**Tuning the minimum direct gap of KI (rock salt) by thickness of a film with (001) faces**

The task is to locate the thickness of a film with (001) faces for which the minimum direct gap of KI (rock salt) equals 3.77 eV, with a tolerance of 0.01 eV. All runs use LDA in FLEUR. The crystal structures were relaxed beforehand with PBEsol. Runs can be carried out at 7, 10.5, 14 and 17.5 Å, and at no other settings.

Starting at 7 Å, the calculation returns 3.93 eV. Because the opening run at the extreme end of the range already produced a value above the target, the search could move in one direction only. At 10.5 Å the result was 3.84 eV. The direction of the last step was correct, but the target was not reached. Continuing to 14 Å gives 3.80 eV. The last step moved in the right direction but not far enough. A run further on, at 17.5 Å, gives 3.77 eV. The result is close enough to the target value of 3.77 eV, so the search ends after four runs.